### Searching among crystals that contain indium for a target minimum direct gap

Calculations with LDA in FLEUR are used to identify which of 15 crystals that contain indium has a minimum direct gap of 0.376 eV, to within 0.060 eV. They are done one candidate at a time. Structural relaxation was carried out beforehand, with PBE.

The mean atomic mass is already known for each candidate and is listed below.

| candidate | mean atomic mass (u) |
|---|---|
| AlIn2N3 (P-3m1) | 49.77 |
| Sc3InN4 (Pm-3m) | 38.21 |
| AlIn3P4 (P-43m) | 61.92 |
| GaIn3O6 (R3) | 51.02 |
| YSc2Al2InN6 (C2) | 35.97 |
| Ga4InN5 (R3m) | 46.37 |
| AlInP2 (P-4m2) | 50.94 |
| GaIn2P3 (P3m1) | 65.38 |
| In2PCl (Pmn2_1) | 74.02 |
| InAlN2 (P-4m2) | 42.45 |
| Sc3Al4InN8 (R-3m) | 29.35 |
| InTlTe2 (I4/mcm) | 143.60 |
| Al3InN4 (P3m1) | 31.47 |
| Lu2In3N5 (Immm) | 76.44 |
| ScGaIn2O6 (P-6m2) | 44.03 |

In earlier results for crystals that contain indium, the mean atomic mass and the minimum direct gap mostly move in opposite directions: a higher mean atomic mass goes with a smaller minimum direct gap. This is used to select the next candidate.

The calculation for Sc3Al4InN8, the first candidate, yields 1.317 eV. The value is above the target, which points to a higher mean atomic mass. Accordingly, Lu2In3N5 (mean atomic mass 76.44 u) is calculated and gives 0.313 eV. A straight line through the last two results puts the target at a mean atomic mass of about 73.49 u. Of the remaining candidates, In2PCl comes nearest (74.02 u), and it gives 0.361 eV. The result falls within the tolerance, and the search among the crystals stops here after three runs.